The aim is to find, among 11 crystals that contain selenium, a crystal whose minimum direct gap is within 0.1 eV of 1.6 eV. Each candidate is calculated in turn with HSE06+D3 in VASP 6.6.1. From earlier calculations, the candidates have the following mean nearest-neighbour distances.

```
candidate    structure  mean nearest-neighbour distance (Å)
P2Te2Se           R-3m                                2.674
Bi4P2Se3         P-3m1                                2.839
MgSc2Se4          R-3m                                2.541
Ga8Se5S3          P3m1                                2.410
InSe               R3m                                2.640
AsSe2               C2                                2.366
Bi6Te3Se4S2        P-1                                2.857
GaSe             P-6m2                                2.454
GaSe               R3m                                2.454
GaSe              R-3m                                2.452
SbSe2             C2/m                                2.504
```

The choice uses the trend found earlier for crystals that contain selenium: a larger mean nearest-neighbour distance mostly comes with a smaller minimum direct gap.

We start with GaSe (R3m), whose minimum direct gap comes out as 1.9 eV. Too high. The next candidate has a larger mean nearest-neighbour distance: MgSc2Se4, at 2.541 Å, gives 2.8 eV. Contrary to the rule of thumb, the result moved away from the target with MgSc2Se4. Factors other than the mean nearest-neighbour distance play a role, and we go on. Since the result is too high, we turn to a larger mean nearest-neighbour distance and take Bi6Te3Se4S2 (2.857 Å). It gives 1.6 eV. It is thus the crystal sought, identified after three runs.